Calculations with r2SCAN+D3(BJ) in VASP were run one candidate at a time to find which of 13 crystals of space group P3m1 had a maximum zone-centre phonon frequency without LO shift of 451.41 cm⁻¹, within 6.00 cm⁻¹.

For each candidate, the volume per atom was available from previous calculations. These values are listed here.

| candidate | volume per atom (Å³) |
|---|---|
| W2Mo2Se3S5 | 18.847 |
| Al4TeSeS2 | 24.655 |
| AlGaInSb3 | 30.677 |
| HfPtSe2S2 | 22.299 |
| Mo2Se3S | 19.770 |
| Ga3InS4 | 22.583 |
| Ga3InSe4 | 25.637 |
| Mg2AsCl | 22.498 |
| MgSnN2 | 13.874 |
| W2Te2SeS | 22.183 |
| NbPtSe2S2 | 20.590 |
| ZrPtSe2S2 | 21.959 |
| AlGaIn2Sb4 | 31.677 |

Among crystals of space group P3m1, earlier results indicated that the maximum zone-centre phonon frequency without LO shift was mostly lower where the volume per atom was larger. The search was guided by this.

1. First, W2Te2SeS was calculated, giving a maximum zone-centre phonon frequency without LO shift of 395.48 cm⁻¹.
2. With the result too low, we chose Mo2Se3S, whose volume per atom of 19.770 Å³ was smaller. Its calculation gave 439.10 cm⁻¹.
3. From the last two results, a linear estimate pointed to a volume per atom of about 19.089 Å³. Among the remaining candidates, W2Mo2Se3S5 was closest, with 18.847 Å³, and its result was 449.28 cm⁻¹.

That result matched 451.41 cm⁻¹ within the tolerance, so the search stopped after three runs.